# Selection by density within crystals that contain gallium

This section reports on a search among 9 crystals that contain gallium for one with a density of 4.622 g/cm³, with a tolerance of 0.080 g/cm³. Each candidate is calculated in turn with LDA in CP2K 2026.2. Each candidate's mean atomic mass, known beforehand, is given in the following table.

| candidate | mean atomic mass (u) |
|---|---|
| GaIn3Te4 (P3m1) | 116 |
| GaAlAs2 (Cm) | 62 |
| Al4GaIn3As8 (Amm2) | 70 |
| ZnGa2SiAs4 (I-42m) | 67 |
| MgZnGaAgS4 (I-4) | 49 |
| Al2GaInP4 (P-4m2) | 45 |
| GaInAsN (P3m1) | 68 |
| Ga8As5P3 (Amm2) | 64 |
| GaIn4BSb6 (Cm) | 106 |

Earlier results for crystals that contain gallium show that those with a higher mean atomic mass mostly have a higher density, and this guides the choice of candidates.

The search started from ZnGa2SiAs4, for which the calculated density is 5.135 g/cm³. The result lies above the target. Accordingly, MgZnGaAgS4 was selected, whose mean atomic mass of 49 u is lower. Its calculation yielded 4.006 g/cm³. A linear estimate from the last two results suggests a mean atomic mass of roughly 59 u. The closest remaining candidate is GaAlAs2, with 62 u, whose calculation yielded 4.595 g/cm³. This crystal meets the requirement, and the search is accordingly closed.